Screening crystals of space group P6_3/mmc by maximum zone-centre phonon frequency without LO shift

This search goes through 14 crystals of space group P6_3/mmc for a maximum zone-centre phonon frequency without LO shift of 309.64 cm⁻¹, within 20.00 cm⁻¹. PET-OMat-S calculations in UPET treat one candidate at a time. From earlier calculations, the bulk modulus is known for every candidate:

```
candidate	bulk modulus (GPa)
NiPtSi	200.66
ZrWN2	293.89
TiAlAg	106.50
Ti4CrN3	208.72
TiMo2N3	313.15
AlInSe3	59.71
Nb2MnCo3	195.72
LaGaAu	66.06
CeIrAs	124.68
Na3P	23.94
HfAg3	104.42
Na3As	20.83
GaGeN2	130.99
Zr2TaC	147.98
```

In earlier results for crystals of space group P6_3/mmc, bulk modulus and maximum zone-centre phonon frequency without LO shift mostly rise together. A candidate with a higher bulk modulus is therefore expected to have a higher maximum zone-centre phonon frequency without LO shift.

For Na3As, the first candidate, the maximum zone-centre phonon frequency without LO shift comes out as 200.56 cm⁻¹.

Too low. Next comes LaGaAu, with a higher bulk modulus of 66.06 GPa. Result: 162.90 cm⁻¹.

Contrary to the guide, LaGaAu moves the result away from the target. Other factors besides the bulk modulus matter here. The search continues. Since the value is too low, GaGeN2 is tried next for its higher bulk modulus of 130.99 GPa. It gives 794.70 cm⁻¹.

The result exceeds the target, so a crystal with a lower bulk modulus follows. TiAlAg, with 106.50 GPa, gives 301.18 cm⁻¹.

The result lies within the tolerance, so this is the crystal being sought.